At which strain along [110] under uniaxial stress does the volume per atom of W (Pm-3n) equal 16.170 Å³, within 0.004 Å³? The question is answered by r2SCAN calculations in VASP. The setting can take only the values -1.5, -1, -0.5 and 0 %, and no others are available for calculation.

The first run, at 0 %, gives 16.196 Å³. At this stage the result was too high. It is known that stretching a crystal usually gives it more volume. Accordingly, the search moved to -1 %, where the calculated value was 16.140 Å³. Drawing a straight line through the two latest results gives about -0.46 % for the target. The run is made at -0.5 %, the nearest available setting, and yields 16.168 Å³. As this is within the tolerance of the target value, no further runs were made. The search required three runs.